At which shear strain between [100] and [010] the minimum direct gap of ScAlGa2N4 (Pm) comes to 2.66 eV, within 0.01 eV, is settled here by calculations with LDA in SIESTA. All calculations start from structures relaxed earlier with r2SCAN. Within this work, runs are possible at 0, +2.25, +4.5 and +6.75 % and at no other settings.

At +2.25 %, the first run yields 2.81 eV. This is too high, and a single run does not show which way to go, so a second run is made at 0 %. It gives 2.85 eV. Going the other way, the next run is at +4.5 % and gives 2.75 eV. The last two runs, joined by a straight line, place the target at about +8.5 %. At +6.75 %, the nearest setting to that, the result is 2.66 eV. With this value inside the tolerance, the search is complete after four runs.